Finding the shear strain between [110] and [001] for a target band gap in BP (zinc blende)

This search concerns BP (zinc blende) and its band gap. The target is 1.278 eV, with a tolerance of 0.009 eV. The setting to vary is the shear strain between [110] and [001], and the runs use optB88-vdW in SIESTA. The only settings that can be computed are 0, +1.12, +2.25 and +3.38 %.

The first run is at +1.12 %. It gives 1.416 eV. This value is too high. One run does not show which way to go. A second run is therefore made at +2.25 %. It gives 1.356 eV. A linear estimate from the last two runs puts the target near +3.7 %. The closest setting that can be used is +3.38 %. The run there gives 1.282 eV. This value is close enough to 1.278 eV. The search ends after three runs.